Task: among 12 crystals that contain gallium, find one with a formation energy of −2.4828 eV/atom ± 0.0800 eV/atom. Each candidate is calculated separately with PBE in Quantum ESPRESSO.

Table: mean nearest-neighbour distance of each candidate, from earlier calculations.

| candidate | mean nearest-neighbour distance (Å) |
|---|---|
| Zr6Ga2Co (P-62m) | 2.7711 |
| Ga3BP4 (P-43m) | 2.1757 |
| GaAlP2 (P3m1) | 2.3800 |
| Ga2SeS (Pmn2_1) | 2.4162 |
| Al3Ga3WO12 (R3) | 1.9042 |
| YGaO3 (R-3c) | 2.0374 |
| MgAlGaSe4 (R3m) | 2.5009 |
| YSc2GaN4 (I-4m2) | 2.2438 |
| LuAlGa2O6 (R3) | 1.9487 |
| Cs2Ga2SO3 (R-3m) | 2.3254 |
| Al2GaInO6 (R3) | 1.9295 |
| Zr6Ga2Pt (P-62m) | 2.8518 |

Guide for the choice: in earlier results for crystals that contain gallium, the formation energy was mostly higher where the mean nearest-neighbour distance was larger. The first candidate is Cs2Ga2SO3, with a formation energy of −1.5061 eV/atom. Above the target. Next is LuAlGa2O6, whose mean nearest-neighbour distance is smaller at 1.9487 Å, with a result of −2.5072 eV/atom. This crystal matches the target value −2.4828 eV/atom, so the search stops after two runs.